Here is our question. Which of 8 crystals of three elements has an effective electron mass of 0.092 mₑ, within 0.020 mₑ? We calculate the effective electron mass for one candidate at a time, using PBE+U in the unnamed plane-wave code.

The next table shows one known value per candidate. It is the band gap, taken from earlier calculations.

```
candidate         band gap (eV)
TiSiO4 (F-43m)              4.1
SnSiO4 (F-43m)              2.8
HfGeO4 (F-43m)              4.5
Zn4Te3Se (P-43m)            1.0
ZrGeO4 (Cmmm)               1.3
ZrSiO4 (F-43m)              4.9
SiGeO4 (F-43m)              4.0
HfGeO4 (Cmmm)               1.5
```

We can use earlier results for crystals of three elements. In these, a larger band gap usually comes with a larger effective electron mass. So the band gap helps us choose.

Our first choice is HfGeO4 (Cmmm). For it we obtain 0.324 mₑ.

This result is too high. So we pick a crystal with a smaller band gap. We choose ZrGeO4, whose band gap is 1.3 eV. It gives 0.356 mₑ.

With ZrGeO4, we got further from the target. The rule of thumb did not work here. Other things besides the band gap matter. The search goes on. To bring the value down, the next candidate is Zn4Te3Se, with a smaller band gap of 1.0 eV. Its result is 0.083 mₑ.

Zn4Te3Se is the answer. It gives 0.083 mₑ, which meets the target of 0.092 mₑ. This took three runs.